**Selecting from single layers by effective electron mass**

Target: effective electron mass of 0.64 mₑ ± 0.03 mₑ among 8 single layers. Candidates are calculated one by one with PBE in PySCF 2.15.1. Geometry relaxation was done separately, with r2SCAN.

From earlier calculations, the minimum direct gap of each candidate is known:

| candidate | minimum direct gap (eV) |
|---|---|
| Bi2Se3 | 1.305 |
| InI3 | 1.929 |
| Bi2Te3 | 1.229 |
| ZnSnS2 | 1.964 |
| InBr3 | 3.101 |
| ZnSnTe2 | 1.259 |
| Bi2S3 | 1.507 |
| InCl3 | 3.916 |

Among single layers, a larger minimum direct gap has mostly gone with a larger effective electron mass in earlier results. The search uses this to pick candidates.

First candidate: Bi2Se3, effective electron mass 0.11 mₑ.

The result is too low. Moving to a larger minimum direct gap, InBr3 at 3.101 eV gives 0.64 mₑ.

This crystal matches the target within the tolerance, which ends the search after two runs.